# Dependence of the in-plane stress of SiO2 (C2/c) on biaxial strain in the (010) plane

For SiO2 (C2/c), the biaxial strain in the (010) plane is varied until the in-plane stress lies within 0.10 GPa of 1.10 GPa. The in-plane stress at each setting is calculated with PBE in GPAW 26.7.0. Runs are available only at -1.6, -0.8, +0.8 and +1.6 %.

We begin at -1.6 % and obtain -1.39 GPa.

The current value is too low, and more stretching needs more tensile stress. This points to -0.8 % as the next setting. It gives -0.65 GPa.

From the last two runs, a straight line places the target at roughly +1.09 %, so the nearest available setting, +0.8 %, is run next and gives 0.69 GPa.

A straight line through the last two runs reaches the target at about +1.29 %. The nearest available setting, +1.6 %, gives 1.38 GPa.

The available settings do not reach 1.10 GPa within the tolerance. It lies between the results for +0.8 % and +1.6 %, which are neighbours. +1.6 % is nearest, with 1.38 GPa. By linear interpolation, the target corresponds to about +1.28 %.